### A step-by-step search among crystals with the rock-salt structure for a target Fermi velocity

Our task is to find a crystal. It should have a Fermi velocity of 7.21 ×10⁵ m/s, within 0.20 ×10⁵ m/s. The candidates are 9 crystals with the rock-salt structure, and we calculate them one by one with PBE in GPAW.

Before we start, let us look at what is known. Earlier calculations provide the volume per atom of each candidate. The table lists them.

| candidate | volume per atom (Å³) |
|---|---|
| ScS | 17.7 |
| InSb | 28.7 |
| GaSb | 24.3 |
| ScBi | 27.4 |
| MoN | 10.2 |
| TaB | 12.2 |
| ZrSi | 19.6 |
| TiSb | 21.9 |
| AlSb | 23.8 |

We can use earlier results for crystals with the rock-salt structure. In these, a larger volume per atom usually comes with a higher Fermi velocity. So the volume per atom helps us choose.

1. The first candidate is GaSb. Its Fermi velocity comes out as 11.29 ×10⁵ m/s.
2. The result is above what we want. We turn to TaB, which has a smaller volume per atom of 12.2 Å³. Its calculation gives 6.11 ×10⁵ m/s.
3. This result is too low. So we pick a crystal with a larger volume per atom. We choose ScS, whose volume per atom is 17.7 Å³. It gives 7.16 ×10⁵ m/s.

The result for ScS is 7.16 ×10⁵ m/s. That lies within the tolerance. The search ends here.